Identifying crystals of space group I-42m with a target minimum direct gap

Which of 10 crystals of space group I-42m has a minimum direct gap of 2.160 eV, within 0.060 eV? To answer this, the minimum direct gap is calculated candidate by candidate at the PBEsol level using GPAW 26.7.0. The mean atomic mass, already known for every candidate, is listed below.

| candidate | mean atomic mass (u) |
|---|---|
| Mg2InCuS4 | 44.4 |
| Zn4Te3Se | 90.4 |
| Al4Sb3As | 68.5 |
| Zr3TiS8 | 48.2 |
| ZrSn3O8 | 47.9 |
| Rb2HgSnTe4 | 125.1 |
| K2HgSnTe4 | 113.5 |
| K2CdSiS4 | 43.4 |
| Rb3TaO8 | 47.1 |
| Cs2HgSnTe4 | 136.9 |

In the case of crystals of space group I-42m, earlier work shows that a higher mean atomic mass is largely associated with a smaller minimum direct gap, and the search is steered accordingly.

The initial calculation, for Zn4Te3Se, returns a minimum direct gap of 1.165 eV.

With the value too low, a lower mean atomic mass is sought, and Zr3TiS8 (48.2 u) is selected. It returns 0.695 eV.

With Zr3TiS8, the result diverges from the target despite the rule of thumb, suggesting that factors other than the mean atomic mass also play a role. The search goes on. With the value too low, a lower mean atomic mass is sought, and K2CdSiS4 (43.4 u) is selected. It returns 2.176 eV.

The target is reproduced within the tolerance, and this crystal is accordingly selected.